The task is to find the pressure at which the lattice parameter a of ScInSi2O7 (C2) reaches 6.518 Å, within 0.005 Å. We answer this with PBEsol calculations in GPAW 26.7.0. You can pick from 0, 3, 6 and 12 GPa, and no other settings are possible for the runs.

Our starting point is 0 GPa, with a result of 6.572 Å. It helps to remember that pressure usually shortens the lattice parameters. Our value is too high, so 6 GPa is the next setting on the right side, and it gives 6.516 Å. The result lies within the tolerance, which completes the search. For the record, interpolation between runs gives about 5.79 GPa for exactly 6.518 Å.